Which of 11 crystals of space group Cm has a band gap of 2.13 eV, to within 0.09 eV? The band gap is obtained candidate by candidate from SCAN calculations in VASP 6.6.1. The crystal structures were relaxed beforehand with r2SCAN.

The candidates and their previously known mean atomic mass are as follows.

```
candidate      mean atomic mass (u)
Sn2Sb2Se5                     97.31
Lu2ScNbO7                     54.53
Zn3SeS2                       56.54
Hf4TaNb2C7                    83.20
ZrSi2SnSO7                    34.18
Sn8Pb2Te5Se5                 119.85
TaW3C2N2                      98.06
Ge3Sb2Te3Se2S                 94.02
Al2InBi2As                   110.28
Ta5VN3                       110.86
Zn2SeS                        60.45
```

For crystals of space group Cm, previous results show a smaller band gap in most cases where the mean atomic mass is higher. This relation directs the search.

For the first candidate, Ge3Sb2Te3Se2S, the calculation gives 0.42 eV.

A result below the target calls for a crystal with a lower mean atomic mass. The next candidate, Zn3SeS2 (56.54 u), gives 2.22 eV.

This crystal is therefore the one sought, and the search ends.